### Searching zirconium vacancies for a target defect formation energy

This entry looks for a defect formation energy of 15.0 eV, to within 0.6 eV, among 15 zirconium vacancies, calculating one candidate at a time with PBE in Quantum ESPRESSO. Known outward shifts of the neighbours of the candidates, taken from earlier calculations:

```
candidate,crystal structure,defect,mean outward shift of neighbours (Å)
Zr10Al6O,P-31m,"Zr vacancy (site 3 of 3), cell of 33 atoms",-0.14
Ba2ZrO4,I4/mmm,"Zr vacancy, cell of 34 atoms",0.17
Zr2CN,P-3m1,"Zr vacancy (next to 6 C), cell of 35 atoms",0.13
ZrNbO4,P-4m2,"Zr vacancy, cell of 23 atoms",0.34
ZrAs,P6_3/mmc,"Zr vacancy, cell of 31 atoms",-0.08
ZrHf3N4,Pm-3m,"Zr vacancy, cell of 31 atoms",0.03
ZrHfN2,P-6m2,"Zr vacancy, cell of 35 atoms",0.10
Zr2HfSiO8,Cmm2,"Zr vacancy (site 2 of 2), cell of 23 atoms",0.15
ZrSO,P4/nmm,"Zr vacancy, cell of 23 atoms",0.17
Zr2HfGeS8,P-42m,"Zr vacancy, cell of 23 atoms",0.08
Zr2SiGeO8,I-4,"Zr vacancy (site 1 of 2), cell of 23 atoms",0.14
Zr3HfCN3,R3m,"Zr vacancy (site 2 of 3), cell of 31 atoms",0.09
ZrTaC2,P4/mmm,"Zr vacancy, cell of 31 atoms",0.03
Zr3GeO8,I-42m,"Zr vacancy (4-fold site), cell of 23 atoms",0.06
Zr3O,R-3c,"Zr vacancy, cell of 31 atoms",0.06
```

For zirconium vacancies, past results show a larger outward shift of the neighbours usually together with a higher defect formation energy. Candidates are picked accordingly.

A first calculation on the Zr vacancy in Zr2HfGeS8 returns 7.3 eV. With the value too low, the Zr vacancy in Ba2ZrO4 comes next for its larger outward shift of the neighbours of 0.17 Å, and it gives 15.3 eV. That matches the target within tolerance, and the search ends with this crystal.